This search looks for the biaxial strain in the (100) plane at which the volume per atom of MnFeCoPt (Pmmm) comes to 11.90 Å³, to within 0.01 Å³. PBEsol calculations, run in VASP 6.6.1. The available settings are -1, -0.5, 0, +0.5 and +1 %, and no others can be run.

First run at 0 % gives 11.99 Å³. Current result: too high. Because stretching a crystal usually gives it more volume, −0.5 % is the setting to try next. The run gives 11.93 Å³. Moving further in the same direction, to −1 %: 11.86 Å³. The search ends without a match. The target of 11.90 Å³ falls between the results for −1 % and −0.5 %, two neighbouring settings, and both miss the tolerance. −0.5 % comes closest, with 11.93 Å³. Linear interpolation puts the target near −0.71 %.